The formation energy is to be -2.32 eV/atom, within 0.08 eV/atom, for one of 14 crystals of four elements. Candidates are calculated singly with PBE, using VASP. The table gives the known mean atomic mass of each candidate.

```
candidate	structure	mean atomic mass (u)
Y4AlInN6	Pmmn	48
Tm2VCo5B2	P4/mbm	71
Na2Bi2TeS3	Cm	86
TiCo2RuSi4	R-3m	47
MgHfIn6O12	C2	54
HoIn4CoRh	Pnma	112
Hf2PtWSi4	Pm	106
Ge3SnBi4O14	R-3m	63
MgV2SiO8	Amm2	24
TiCoRuSi6	I4mm	42
Ba2TaBiO6	Fm-3m	76
AlNiPdBi	Pmn2_1	100
Hg6Te4SeS	C222	152
CaLi3MnAs3	R-3	43
```

Among crystals of four elements, a higher mean atomic mass has mostly gone with a higher formation energy in earlier results, and we use this to choose.

First, TiCoRuSi6: -0.35 eV/atom.

Too high. We therefore take MgV2SiO8, whose mean atomic mass is lower (24 u), and obtain -2.28 eV/atom.

The result agrees with the target of -2.32 eV/atom within the tolerance, so this is the crystal sought.